The task is to find, among 15 crystals of space group Cm that contain phosphorus, a crystal whose formation energy lies within 0.02 eV/atom of -0.27 eV/atom. Candidates are calculated one after the other with PBEsol in VASP.

The mean atomic mass of each candidate is already known and is listed below.

```
candidate      mean atomic mass (u)
Al3B3PN5                         18
Ga3InSb2AsP                      84
GaB4P5                           27
Ga6Sb2As3P                       76
Zn3Al3As2PS3                     46
Ga6SbAs2P3                       65
Mg2ZnSi2GeP6                     36
Al3Ga4P3N4                       36
AlGa2InSb2AsP                    79
AlGa4P4N                         44
Al6AsP5                          33
Ga2InP3                          58
AlIn4As2P3                       73
Al2In4AsPN4                      56
B4P3N                            19
```

For crystals of space group Cm that contain phosphorus, earlier results indicate that the mean atomic mass and the formation energy tend to rise together: a higher mean atomic mass mostly means a higher formation energy. The choice of candidates follows this.

1. The first candidate is Ga6Sb2As3P, and its formation energy comes out as -0.01 eV/atom.
2. This is above the target, and Zn3Al3As2PS3 is chosen next for its lower mean atomic mass of 46 u. It yields -0.65 eV/atom.
3. A straight line through the last two results puts the target at a mean atomic mass of about 64 u. Of the candidates left, Ga6SbAs2P3 comes nearest (65 u), and it gives -0.29 eV/atom.

The crystal therefore meets the condition, and no further candidates need to be checked.